The task is to find the biaxial strain in the (100) plane that brings the minimum direct gap of ZnSiO3 (Imm2) to 3.0 eV within 0.1 eV. I use PBEsol in CP2K for each run. I can only carry out calculations at -2.4, -1.2, 0, +1.2 and +2.4 % and at no other setting.

The first run, at 0 %, gives 2.4 eV. Since the result is too low and a single run shows no direction, I add a run at +1.2 %. It yields 2.2 eV.

A linear estimate from the last two runs puts the target at about −3.6 %. I use the nearest setting, −2.4 %, and obtain 3.0 eV. With this I have met the target of 3.0 eV after three runs.

For reference, here are all the runs described above, in the order they were carried out.

| strain (%) | minimum direct gap (eV) |
|---|---|
| 0 | 2.4 |
| 1.2 | 2.2 |
| −2.4 | 3.0 |